# Search over biaxial strain in the (001) plane for a target minimum direct gap of Sr3Ti2O7 (I4/mmm)

The question addressed is at which biaxial strain in the (001) plane the minimum direct gap of Sr3Ti2O7 (I4/mmm) reaches 2.230 eV, within 0.007 eV. This is answered by PBE calculations in Quantum ESPRESSO. For this question, results can be obtained at -2, -1, 0, +1 and +2 % only.

A first run was made at +2 %, giving 2.129 eV. The first run was made at an end of the available range, and the value obtained was too low. Only settings on one side therefore remain, and 0 % is used next. A value of 2.194 eV is obtained. According to a straight line through the last two points, the target lies at about -1.1 %. A run at the nearest setting, -1 %, yielded 2.233 eV. This agrees with the target of 2.230 eV within the tolerance. The search is therefore completed, after three runs.